Task: among 10 crystals that contain nitrogen, find one with a Young's modulus of 30.96 GPa, within 7.00 GPa. I compute one candidate at a time, using HSE06 in the unnamed code. From previous calculations, the candidates have the following volumes per atom:

```json
[
  {"candidate": "PNO", "structure": "I2_12_12_1", "volume per atom (Å³)": 12.664},
  {"candidate": "Ti2N2O", "structure": "Cmc2_1", "volume per atom (Å³)": 16.200},
  {"candidate": "CdWN2", "structure": "P6_3/mmc", "volume per atom (Å³)": 11.134},
  {"candidate": "HfNb3CN3", "structure": "Pm-3m", "volume per atom (Å³)": 10.901},
  {"candidate": "AsNO", "structure": "I2_12_12_1", "volume per atom (Å³)": 15.060},
  {"candidate": "Zn3GaN4", "structure": "P-43m", "volume per atom (Å³)": 11.791},
  {"candidate": "WMoN2", "structure": "P3m1", "volume per atom (Å³)": 11.541},
  {"candidate": "Y3MgN", "structure": "Pm-3m", "volume per atom (Å³)": 23.245},
  {"candidate": "SbNO", "structure": "I2_12_12_1", "volume per atom (Å³)": 20.547},
  {"candidate": "AgAsN2", "structure": "I-42d", "volume per atom (Å³)": 12.749}
]
```

My choice follows earlier results for crystals that contain nitrogen, in which the Young's modulus is mostly lower where the volume per atom is larger.

The first calculation, for PNO, gives 130.27 GPa.

The result is above the target, so the next pick has a larger volume per atom. That is AsNO, with 15.060 Å³, and it gives 77.70 GPa.

Linear estimate: the target lies near a volume per atom of 17.190 Å³. The closest remaining candidate is Ti2N2O (16.200 Å³), which gives 89.75 GPa.

Against expectation, Ti2N2O ends up further from the target. Other things besides the volume per atom matter. I carry on. A crystal with a larger volume per atom is required because the result lies above the target. SbNO, with a volume per atom of 20.547 Å³, is calculated next and gives 34.70 GPa.

That matches 30.96 GPa, so the search ends here.